# Searching crystals that contain samarium for a wanted net spin moment per atom

We look for a crystal with a net spin moment per atom of 1.08 μB, within 0.06 μB. There are 14 crystals that contain samarium to choose from. Each candidate is calculated on its own, with PBE in VASP. Earlier calculations give the mean nearest-neighbour distance of each candidate. The table lists them.

<table>
<tr><th>candidate</th><th>structure</th><th>mean nearest-neighbour distance (Å)</th></tr>
<tr><td>Sr2SmIn</td><td>Heusler</td><td>3.67</td></tr>
<tr><td>SmSbTe</td><td>P4/nmm</td><td>3.16</td></tr>
<tr><td>SmLuIn2</td><td>Heusler</td><td>3.29</td></tr>
<tr><td>SmCuBiO4</td><td>I4mm</td><td>2.17</td></tr>
<tr><td>SmAl2Pd2</td><td>I4/mmm</td><td>2.68</td></tr>
<tr><td>SmGa3Pd</td><td>I-4m2</td><td>2.70</td></tr>
<tr><td>NaSmS2</td><td>P4/mmm</td><td>2.79</td></tr>
<tr><td>SmZn2Pd2</td><td>I4/mmm</td><td>2.68</td></tr>
<tr><td>SmGa3Pt</td><td>I-4m2</td><td>2.69</td></tr>
<tr><td>SmPtSi3</td><td>I4mm</td><td>2.56</td></tr>
<tr><td>SmO</td><td>rock salt</td><td>2.52</td></tr>
<tr><td>SmGa2Pd2</td><td>I4/mmm</td><td>2.69</td></tr>
<tr><td>SmFe2Sb2</td><td>I4/mmm</td><td>2.76</td></tr>
<tr><td>SmYCuO4</td><td>I4mm</td><td>2.13</td></tr>
</table>

For crystals that contain samarium, earlier results show that a larger mean nearest-neighbour distance mostly goes with a larger net spin moment per atom. We use this to pick the next candidate. For SmGa2Pd2, the first candidate, the net spin moment per atom is 1.20 μB. The result is too high, so we go to a smaller mean nearest-neighbour distance. The next candidate is SmPtSi3 (mean nearest-neighbour distance 2.56 Å). We get 1.12 μB. This value is close enough to 1.08 μB. We have found our crystal.